Search over pressure for a target lattice parameter a in RuMoN (I-4m2)

The aim here is to find the pressure at which RuMoN (I-4m2) has a lattice parameter a of 4.1288 Å, within 0.0020 Å. The lattice parameter a was calculated with r2SCAN in the unnamed code. The setting can take only the values 0, 4, 8 and 12 GPa, and no other values were available for the calculations.

The search begins at 0 GPa, with a result of 4.1398 Å.

Our value is too high. We know that pressure usually shortens the lattice parameters, so the next setting to try is 8 GPa, and it yields 4.1170 Å.

The linear estimate based on the last two runs is about 3.9 GPa. At 4 GPa, the nearest setting available, the result is 4.1282 Å.

The result falls within the tolerance, which completes the search after three runs.